**Density of CsCl (CsCl type) as a function of share of Cl replaced by Br**

The share of Cl replaced by Br is varied until the density of CsCl (CsCl type) equals 4.46 g/cm³ to within 0.02 g/cm³. Each run is a calculation with PBEsol in VASP 6.6.1. The set of admissible settings is restricted to 0, 33.3, 66.7 and 100 %.

An initial calculation at 0 % yields 4.14 g/cm³. With the first run placed at the limit of the range and its value below the target, the choice of direction is fixed. The workflow proceeds to 66.7 %, for which the result is 4.46 g/cm³. This is sufficiently close to 4.46 g/cm³, and the search concludes at this point.